## Screening crystals of three elements for a given formation energy

The aim is to find, among 14 crystals of three elements, a crystal whose formation energy is −1.092 eV/atom within 0.040 eV/atom. Each candidate is calculated in turn with PBE+D3(BJ) in VASP. From earlier calculations, the volume per atom of every candidate is already known.

```
candidate  structure  volume per atom (Å³)
TaBiC2           R3m                 18.52
NbMoS4          Pmmn                 17.91
PtSnS4          P2/m                 20.03
SiPbO3          Cmcm                 11.19
MoSnS4         P-6m2                 19.43
Au5HCl4       I4/mmm                 23.80
VAsBr           P3m1                 19.38
CrTeO6            Pm                 14.35
HfPt2Se6        C2/m                 21.89
Ta4SnSe10        R3m                 21.91
W4Se3S5           P1                 18.36
CuAgBr2        P-4m2                 23.51
HgPSe3          C2/m                 25.07
Mg2PBr           R3m                 26.46
```

For crystals of three elements, earlier results show that the formation energy is mostly higher when the volume per atom is larger, so the next candidate is chosen with that in mind. Calculated first, CuAgBr2 gives a formation energy of −0.294 eV/atom. Too high, so the search moves to a smaller volume per atom. W4Se3S5, at 18.36 Å³, gives −0.798 eV/atom. By a straight line through the last two results, the target lies at a volume per atom of roughly 15.36 Å³. Next is CrTeO6 (14.35 Å³), with a result of −1.080 eV/atom. This crystal is the one that was looked for, so the search ends here.